## A search among crystals of space group P2_1/c for a chosen minimum direct gap

Which of 11 crystals of space group P2_1/c has a minimum direct gap of 2.035 eV, within 0.200 eV? The minimum direct gap is calculated for one candidate at a time, with HSE06@PBE in GPAW 26.7.0. Each crystal structure was first relaxed with r2SCAN, then used in these calculations.

The table lists the known mean atomic mass of each candidate:

```json
[
  {"candidate": "LaYAl2O6", "mean atomic mass (u)": 37.78},
  {"candidate": "NbAlO4", "mean atomic mass (u)": 30.65},
  {"candidate": "CaBiO3", "mean atomic mass (u)": 59.41},
  {"candidate": "K2SnCl6", "mean atomic mass (u)": 45.51},
  {"candidate": "GeTe2O6", "mean atomic mass (u)": 47.09},
  {"candidate": "NaSb", "mean atomic mass (u)": 72.38},
  {"candidate": "Na2Zn2O3", "mean atomic mass (u)": 32.11},
  {"candidate": "GeS2O6", "mean atomic mass (u)": 25.86},
  {"candidate": "CsSb", "mean atomic mass (u)": 127.34},
  {"candidate": "TaIrO4", "mean atomic mass (u)": 72.86},
  {"candidate": "GeSe2O6", "mean atomic mass (u)": 36.29}
]
```

Among crystals of space group P2_1/c, a higher mean atomic mass mostly goes with a smaller minimum direct gap. Earlier results show this. We use it to pick the next candidate. The first candidate is Na2Zn2O3. Its minimum direct gap comes out at 2.799 eV. Above target, so the search turns to a higher mean atomic mass. K2SnCl6 has 45.51 u and gives 4.223 eV. This goes against the rule of thumb. K2SnCl6 moved the result away from the target. Other factors matter besides mean atomic mass. The search continues. Being above the target, the result calls for a higher mean atomic mass. The next candidate, TaIrO4 at 72.86 u, gives 2.059 eV. Close enough. This is the crystal with a result near 2.035 eV, and no more candidates are needed.